Among 10 crystals of the WC type, we look for a maximum zone-centre phonon frequency without LO shift of 125.89 cm⁻¹, within 10.00 cm⁻¹. One candidate at a time, PET-MAD-S 1.6 calculations in UPET 0.3.1 give the maximum zone-centre phonon frequency without LO shift. We start from the volume per atom of each candidate, which earlier calculations provide. These values appear in the table below.

```
candidate  volume per atom (Å³)
CdPb                      27.45
ZnPb                      24.43
HgPb                      28.20
ZnAl                      15.50
NbP                       15.97
NbN                       10.96
AgSb                      22.87
CuIr                      13.19
WN                        10.13
MgZr                      22.46
```

Earlier results for crystals of the WC type suggest a rule of thumb. If the volume per atom is larger, the maximum zone-centre phonon frequency without LO shift is mostly lower, and this steers the search. The first candidate is NbN, and its maximum zone-centre phonon frequency without LO shift comes out as 513.76 cm⁻¹. Since the value is too high, we try HgPb, which has a larger volume per atom (28.20 Å³). It gives 81.80 cm⁻¹. Fitting a straight line to the last two results gives about 26.44 Å³ for the volume per atom. The closest candidate left is CdPb (27.45 Å³), which yields 92.73 cm⁻¹. The result is too low. Next comes ZnPb, whose volume per atom is smaller at 24.43 Å³, and it yields 135.38 cm⁻¹. So this crystal is the one we look for, found after four runs.